We seek the biaxial strain in the (001) plane at which Si3Sn (P-4m2) has a density of 3.498 g/cm³, to within 0.005 g/cm³, and determine it with GFN1-xTB calculations in tblite 0.8.0. For this question the available settings are -1.6, -0.8, 0, +0.8 and +1.6 %, and the answer must be drawn from among them.

A first calculation at −1.6 % yields 3.549 g/cm³. The value so far is too high. Since stretching a crystal usually lowers its density, the next setting lies on the side that corrects this, and it is −0.8 %. It gives 3.522 g/cm³.

A straight line through the last two runs reaches the target at about −0.09 %. The nearest setting available is 0 %, which gives 3.497 g/cm³. That is within the tolerance, and the search stops here.